Which of 11 crystals that contain aluminium has a transverse speed of sound of 4.883 km/s, within 0.050 km/s? Each candidate is calculated in turn. The calculations use SevenNet-l3i5 in SevenNet 0.13.0. For all candidates, the mean atomic mass is known in advance. The values follow.

| candidate | mean atomic mass (u) |
|---|---|
| Ta2Al3Ir (P6_3/mmc) | 105.8 |
| Al2GaIn2P5 (R3m) | 50.8 |
| AlGa2In5Sb5P3 (Pm) | 90.1 |
| Y2V2AlSb (Amm2) | 71.4 |
| AlCu2Rh (P4/mmm) | 64.2 |
| Al2SbAs (P-4m2) | 62.7 |
| Al3CuPt (P-3m1) | 67.9 |
| Sr4Li4Al3Sn (P3m1) | 48.2 |
| Al3Ga3As2P4 (Cm) | 47.0 |
| Al4CSN2 (I-42m) | 22.5 |
| ScAl3 (Cu3Au type) | 31.5 |

The candidates are crystals that contain aluminium. For such crystals that contain aluminium, earlier results link a higher mean atomic mass with a lower transverse speed of sound in most cases. The choice relies on this link.

The first candidate is Ta2Al3Ir. Its transverse speed of sound comes out at 2.268 km/s. This lies below the target. The search moves to a lower mean atomic mass. The candidate is ScAl3 (31.5 u), and it gives 3.431 km/s. That is too low. The next candidate has a lower mean atomic mass. It is Al4CSN2, with a mean atomic mass of 22.5 u. It gives 4.897 km/s. That is the crystal looked for. No further candidates are needed.